Tuning the minimum direct gap of SnO2 (rutile) through the thickness of a film with (100) faces

The aim is to find the thickness of a film with (100) faces at which SnO2 (rutile) has a minimum direct gap of 1.450 eV, to within 0.030 eV. The runs use PBE in Quantum ESPRESSO. Keep in mind that runs are restricted to 4.8, 7.3, 9.7 and 12.1 Å.

Run one is at 4.8 Å and yields 1.859 eV. Too high on the first run, at the edge of the range. Only one direction is left to search. With 9.7 Å, the result is 1.436 eV. The search ends at 9.7 Å, where 1.436 eV is close enough to 1.450 eV.